Biaxial strain in the (10-10) plane needed for a given density in ZnS (P6_3mc)

At which biaxial strain in the (10-10) plane does the density of ZnS (P6_3mc) reach 4.137 g/cm³, within 0.009 g/cm³? Calculations with r2SCAN in the unnamed plane-wave code answer this. Runs are possible only at -3.6, -2.4, -1.2 and 0 %.

At −3.6 %, the first run yields 4.314 g/cm³. The current value is too high. The next setting follows from physics, because stretching a crystal usually lowers its density. We choose −1.2 %. It yields 4.193 g/cm³. A straight line through the two latest points suggests −0.1 %. Running at 0 %, as close as the settings allow, gives 4.134 g/cm³. This is close enough to the target of 4.137 g/cm³. The search is complete.